Here we search for the biaxial strain in the (0001) plane that gives WSeS (P-6m2) a maximum zone-centre phonon frequency without LO shift of 454 cm⁻¹, within 1 cm⁻¹, using GFN1-xTB in tblite. Only the settings -2.4, -1.6, -0.8 and 0 % are available for runs.

Start with 0 %: the result is 444 cm⁻¹. The first result, taken at an end of the range, was too low. That leaves settings on one side only, so we go on with −0.8 %, which yields 449 cm⁻¹. A straight line through the last two runs reaches the target at about −1.60 %. The nearest available setting is −1.6 %, which gives 454 cm⁻¹. So the answer is −1.6 %, where the result is 454 cm⁻¹. That took three runs.

The table below lists all runs described above, in the order in which they were made.

| strain (%) | max. phonon at Γ, no LO shift (cm⁻¹) |
|---|---|
| 0 | 444 |
| −0.8 | 449 |
| −1.6 | 454 |